We ask which of 8 single layers has an ionisation energy of 5.73 eV, within 0.07 eV. We compute the ionisation energy for one candidate at a time with HSE06@PBE in GPAW. The geometries come from an earlier relaxation with rev-vdW-DF2.

Previous calculations provide the band gap for all candidates. The table below collects them.

\begin{tabular}{lr}
\hline
candidate & band gap (eV) \\
\hline
Ge6Sn2Se5S3 & 1.52 \\
PtS2 & 2.66 \\
BAs & 1.19 \\
Ge2Sb2Se5 & 0.88 \\
TlI & 3.41 \\
PbC2O4 & 4.60 \\
BN & 5.65 \\
BP & 1.38 \\
\hline
\end{tabular}

In earlier results for single layers, a larger band gap usually accompanies a higher ionisation energy. Candidates are chosen with this in mind.

We compute Ge2Sb2Se5 first and obtain 5.42 eV. Since the value is below the target, we try Ge6Sn2Se5S3, with a larger band gap of 1.52 eV. This gives 4.92 eV. Contrary to the trend, Ge6Sn2Se5S3 takes us further from the target. This shows that the band gap does not decide everything. We continue. Since the value is below the target, we try TlI, with a larger band gap of 3.41 eV. This gives 5.69 eV. It matches 5.73 eV within the tolerance. The search ends after three runs.